**Reaching a target volume per atom in Mn6GeSnC2 (P4/mmm) by varying the strain along [001] under uniaxial stress**

The question addressed by these SevenNet-0 calculations in SevenNet 0.13.0 is at which strain along [001] under uniaxial stress the volume per atom of Mn6GeSnC2 (P4/mmm) equals 11.500 Å³, within a tolerance of 0.007 Å³. Runs can be performed at 0, +1, +2 and +3 %, and at no settings in between.

The first run, at 0 %, gives 11.412 Å³. At this point the result is too low. It is known that stretching a crystal usually gives it more volume. This points the search toward +1 %, where the value is 11.456 Å³. According to a straight line through the previous two runs, the target lies at about +2.0 %. At +2 %, the setting closest to this, the calculation gives 11.501 Å³. That value is close enough to the target of 11.500 Å³, and no further runs are needed.